### A search of films with (001) faces that contain oxygen for a chosen electron affinity

Which of 10 films with (001) faces that contain oxygen comes to an electron affinity of 4.6 eV, give or take 0.2 eV? To find out, PBE+D3(BJ) calculations in VASP are run for one candidate at a time. The crystal structures used here had been relaxed beforehand with PBEsol.

The following table gives, for each candidate, the band gap obtained in earlier calculations.

<table>
<tr><th>candidate</th><th>crystal structure</th><th>film</th><th>band gap (eV)</th></tr>
<tr><td>SrMgO2(001)</td><td>Pnma</td><td>10.8 Å</td><td>2.88</td></tr>
<tr><td>KAgSiO3(001)</td><td>C2/c</td><td>10.0 Å</td><td>2.17</td></tr>
<tr><td>SiGeO4(001)</td><td>C2</td><td>6.3 Å</td><td>2.87</td></tr>
<tr><td>SiO2(001)</td><td>P4_12_12</td><td>5.3 Å</td><td>3.28</td></tr>
<tr><td>ZnO(001)</td><td>rock salt</td><td>8.5 Å</td><td>0.81</td></tr>
<tr><td>BeO(001)</td><td>P4_2/mnm</td><td>12.1 Å</td><td>5.52</td></tr>
<tr><td>SnO2(001)</td><td>rutile</td><td>6.4 Å</td><td>0.84</td></tr>
<tr><td>Ba2PbO4(001)</td><td>I4/mmm</td><td>19.9 Å</td><td>1.37</td></tr>
<tr><td>KClO4(001)</td><td>Pnma</td><td>7.3 Å</td><td>5.64</td></tr>
<tr><td>GeSnO4(001)</td><td>P2_1/c</td><td>7.4 Å</td><td>0.94</td></tr>
</table>

Earlier results for films with (001) faces that contain oxygen show that those with a larger band gap mostly have a smaller electron affinity, and this guides the choice of candidates.

1. First to be calculated is SiGeO4(001), which comes out at 5.2 eV.
2. As the result is too high, the search moves to a larger band gap and takes SiO2(001) (3.28 eV), which comes out at 4.6 eV.

The result lies within the allowed deviation from the target, and this crystal ends the search.